Among 10 films that contain yttrium, we look for one with an ionisation energy of 7.679 eV, within 0.100 eV. Each candidate is calculated in turn, using PBEsol in the unnamed plane-wave code.

For reference, the table below lists the band gap of every candidate, taken from earlier calculations.

```
candidate       crystal structure                    film  band gap (eV)
KYF4(11-20)                  R-3m                  10.1 Å          6.510
BaY2NiO5(100)                Immm                   3.7 Å          1.002
YSc2InN4(100)               I-4m2                   9.3 Å          0.993
LaY3O6(11-20)                P3m1                   3.7 Å          2.897
YScInN3(11-20)               P3m1                   8.3 Å          0.798
Y2Si2O7(110)                 C2/m                  10.7 Å          4.282
Y10S2O13(100)                   –  11 Å, S at the surface          2.204
YVO4(101)                  I4_1/a                   4.6 Å          3.428
PaYO4(110)               I4_1/amd                   3.8 Å          3.048
Y2ScGaN4(010)                  Cm                   6.5 Å          1.183
```

The choice is guided by what earlier results show for films that contain yttrium, namely that a larger band gap mostly comes with a higher ionisation energy. We calculate YSc2InN4(100) first and obtain 3.765 eV. The result lies below the target. We therefore move to KYF4(11-20), with a larger band gap of 6.510 eV, and obtain 7.652 eV. Since the result lies within the tolerance, this is the crystal sought and no further candidates need checking.